Which of 11 crystals that contain barium has a maximum zone-centre phonon frequency without LO shift of 213.74 cm⁻¹, within 20.00 cm⁻¹? The maximum zone-centre phonon frequency without LO shift is determined for one candidate at a time with GPAW using PBEsol.

The table below lists the volume per atom of each candidate, taken from earlier calculations.

```
candidate          volume per atom (Å³)
Ba2ZnN2 (I4/mmm)                 21.982
BaCa3O (Pm-3m)                   29.280
BaHfS3 (P3m1)                    24.431
Ba3GeSe4 (P4/mmm)                32.539
BaS (NiAs type)                  32.169
Ba2TiPbO6 (Fm-3m)                14.000
BaCaO2 (P-6m2)                   16.801
BaSe (rock salt)                 35.372
Ba2HgTeO6 (Fm-3m)                15.008
BaCdC2O6 (R-3m)                  13.506
BaSrHf2O6 (I-42m)                14.037
```

The choice of candidates was guided by earlier results for crystals that contain barium, in which a larger volume per atom is mostly accompanied by a lower maximum zone-centre phonon frequency without LO shift. The first candidate is Ba2HgTeO6, whose maximum zone-centre phonon frequency without LO shift comes out as 694.09 cm⁻¹. Because the last value is too high, BaHfS3 is chosen next for its larger volume per atom of 24.431 Å³, yielding 366.69 cm⁻¹. Joining the last two results by a straight line suggests a volume per atom near 28.833 Å³. The nearest remaining candidate is BaCa3O, with 29.280 Å³, for which the result is 214.79 cm⁻¹. This value matches the target of 213.74 cm⁻¹ within the tolerance, so this crystal is the one sought.